Finding a crystal with a set transverse speed of sound among crystals of four elements

The task is to find, among 11 crystals of four elements, a crystal whose transverse speed of sound is 2.4 km/s to within 0.1 km/s. Each candidate is calculated separately using GPAW with PBEsol.

I start from earlier calculations, which give the volume per atom for every candidate:

| candidate | structure | volume per atom (Å³) |
|---|---|---|
| Cs2CdPbBr6 | Fm-3m | 36.39 |
| AlAgHg2Te4 | I-42m | 32.09 |
| BiCN2F | Cmcm | 12.53 |
| Li4Ga4SiGe3 | P-43m | 17.49 |
| SnPbTeS | R3m | 28.00 |
| Mg2InAgSe4 | I-42m | 26.66 |
| AlGa2Ag3S6 | P31m | 18.29 |
| AgBi2S3Br | P2_1/m | 23.29 |
| InBSbP | R3m | 21.40 |
| ScZrTaV | Pmm2 | 18.48 |
| GaCuHg2S4 | I-4 | 21.80 |

For crystals of four elements, the transverse speed of sound is mostly lower where the volume per atom is larger, according to earlier results. This guided my choice. I started with SnPbTeS. Its transverse speed of sound comes out as 2.0 km/s. The value is below the target. I therefore chose AgBi2S3Br, with its smaller volume per atom of 23.29 Å³, and got 1.6 km/s. For AgBi2S3Br the value moved the wrong way, contrary to what the rule of thumb suggests. So the volume per atom does not decide everything, and I carry on. Since the result is too low, I moved to BiCN2F, whose volume per atom is smaller at 12.53 Å³. The result is 2.4 km/s. I therefore ended the search here, since this is the crystal I set out to find.